I searched for the strain along [0001] under uniaxial stress at which the maximum zone-centre phonon frequency without LO shift of ThAl2 (P6/mmm) is 390 cm⁻¹, give or take 1 cm⁻¹, using PBEsol in VASP. The setup allows runs at -1.2, 0, +1.2 and +2.4 %, but not at any other setting.

The run at 0 % came first, with 396 cm⁻¹. The value was above the target, so I added a run at +2.4 % to see the direction. That gave 404 cm⁻¹.

A linear estimate from the last two runs gives about -1.8 %. Running at -1.2 %, the nearest setting available, gave 391 cm⁻¹. Since that falls inside the tolerance, no further runs were needed. In total it took three runs.